Calculations in LAMMPS with EAM give the minimum optical phonon frequency of one candidate at a time. The search covers 9 crystals of space group Im-3m. The target is 80.67 cm⁻¹, within 2.00 cm⁻¹. Below is the bulk modulus of each candidate, taken from earlier calculations.

```
candidate  bulk modulus (GPa)
FeMo7                   233.8
Fe4Co3Ni                172.5
Fe7W                    205.0
Fe4Co3Pt                219.3
Fe5W3                   257.4
Fe7Pt                   206.0
AgMo7                   216.4
Fe4Co3Pd                184.8
Ta5W3                   229.3
```

We can use a trend here. Earlier results for crystals of space group Im-3m show that the minimum optical phonon frequency is mostly higher where the bulk modulus is higher. This points to the next candidate. For FeMo7, the first candidate, the calculation gives 134.54 cm⁻¹. The value is above the target. Next is Fe4Co3Pd, with a lower bulk modulus of 184.8 GPa. It gives 80.10 cm⁻¹. Close enough. This is the crystal with a result near 80.67 cm⁻¹, and no more candidates are needed.